We determine the shear strain between [001] and [010] at which GeSnS2 (Pmn2_1) has a band gap of 1.228 eV. The tolerance is 0.003 eV. Calculations use HSE06@PBE as implemented in GPAW. Before computing these properties, we relaxed each structure with rev-vdW-DF2. Calculations are available only at 0, +1.5, +3 and +4.5 %.

At +1.5 %, the first calculation yields 1.235 eV. This is above the target. We probe a second setting, +4.5 %, to find the trend. The result is 1.130 eV. The results at +1.5 % and +4.5 % bracket the target. The next run uses +3 %, between the two. This yields 1.219 eV. Between +1.5 % and +3 %, two neighbouring settings, the result passes the target of 1.228 eV. Both results lie outside the tolerance. With 1.235 eV, +1.5 % is the closer of the two. The target would be reached at roughly +2.2 % on a straight line.